Here the mean nearest-neighbour distance of W2Te3Se (P-3m1) should come out at 2.6560 Å, within 0.0009 Å. The unknown is the pressure. We search for it with PBE+D3(BJ) runs in GPAW 26.7.0. Calculations can be run at 0, 1, 2 and 4 GPa, and at no other setting.

The first run is at 2 GPa. It gives 2.6513 Å. The current value is too low. It is known that pressure usually brings the atoms closer together. This points towards 1 GPa, which gives 2.6558 Å. That is close enough to 2.6560 Å. The search stops after two runs.